Here the question is which of 15 crystals of two elements reaches an elastic constant C13 of 97.12 GPa, within 5.00 GPa. We answer it by calculating one candidate after another with PBE in VASP.

The table below collects the volume per atom of every candidate, taken from earlier calculations.

| candidate | volume per atom (Å³) |
|---|---|
| Fe2Ni (I4/mmm) | 11.44 |
| MnSe (wurtzite) | 26.19 |
| HgTe (wurtzite) | 36.92 |
| Ta3Al5 (P4/mmm) | 16.45 |
| Li3P (P6_3/mmc) | 14.59 |
| CdSe (P3_221) | 26.40 |
| PtPb (NiAs type) | 23.03 |
| WO2 (rutile) | 11.32 |
| NbAl (P4/mmm) | 16.81 |
| Gd2O3 (P-3m1) | 14.47 |
| MoSi2 (P6_222) | 13.54 |
| SnC3 (P-4m2) | 10.41 |
| Hf8O13 (R-3) | 14.15 |
| HfSe2 (I-42d) | 35.62 |
| Si3Ge (P-4m2) | 21.15 |

The choice follows a trend from earlier results for crystals of two elements: those with a larger volume per atom mostly have a lower elastic constant C13. We begin with MnSe and obtain 39.27 GPa. To raise the result, the next candidate is Ta3Al5, whose volume per atom of 16.45 Å³ is smaller. It gives 93.70 GPa. This meets the target of 97.12 GPa, so this crystal is the one sought.